We want the strain along [001] under uniaxial stress at which the band gap of HfO2 (P4_2/nmc) reaches 4.525 eV, within 0.008 eV, and we find it with LDA calculations in GPAW 26.7.0. We can only run calculations at -1.5, 0, +1.5 and +3 %, so those are the settings we have to work with.

We begin with 0 %, which gives 4.462 eV. That lands below the target. To see which way to go, we run a second time at +3 % and get 4.522 eV. Close enough: the result sits within the tolerance, so the search ends here.